At which share of Al replaced by In does the density of Al (fcc) reach 2.74 g/cm³, within 0.20 g/cm³? Calculations with PBE in VASP answer this. The calculations can be done at 0, 25, 50, 75 and 100 % only.

A first run at 50 % gives 5.31 g/cm³. The result exceeds the target. We need a second point to find the direction. At 25 % we get 4.23 g/cm³. The value moved the right way but has not reached the target. We continue to 0 %. It yields 2.71 g/cm³. This is close enough to the target of 2.74 g/cm³. The search stops here. The runs suggest, by interpolation, that 2.74 g/cm³ is reached exactly at about 0.5 %.